**Searching among crystals that contain silicon for a crystal with a chosen mean nearest-neighbour distance**

Target for this search: a mean nearest-neighbour distance of 2.492 Å, within 0.030 Å, among 12 crystals that contain silicon. Candidates are calculated in turn with PBE in VASP 6.6.1. Each candidate comes with a known mean atomic mass, listed here.

```
candidate           mean atomic mass (u)
Si8Ge3C3 (Cm)                      34.19
Si3Ge3N8 (R3)                      29.59
ZrSiGeN4 (Pm)                      35.42
TiSiC2 (P6_3mc)                    24.99
SiO2 (P6_222)                      20.03
TiPdSi2 (Pmn2_1)                   52.61
HfMo2Si2 (I4/mmm)                  85.31
Si2GeSn3S12 (P1)                   48.31
Co6Si2Ge (P-62m)                   53.60
NiMoSiGe (Pmm2)                    63.84
ZrTa3Si2Ge2 (Fmmm)                104.44
Si4Ge4SnC3 (Cm)                    46.47
```

Among crystals that contain silicon, a higher mean atomic mass has mostly gone with a larger mean nearest-neighbour distance in earlier results, and the choice here follows this. The first candidate is Si2GeSn3S12, with a mean nearest-neighbour distance of 2.250 Å. Too low. Next is Co6Si2Ge, whose mean atomic mass of 53.60 u is higher, with a result of 2.295 Å. Joining the last two results by a straight line gives a mean atomic mass of about 76.76 u. HfMo2Si2, with 85.31 u, is nearest among those left and yields 2.508 Å. With this result the crystal that was looked for has been found.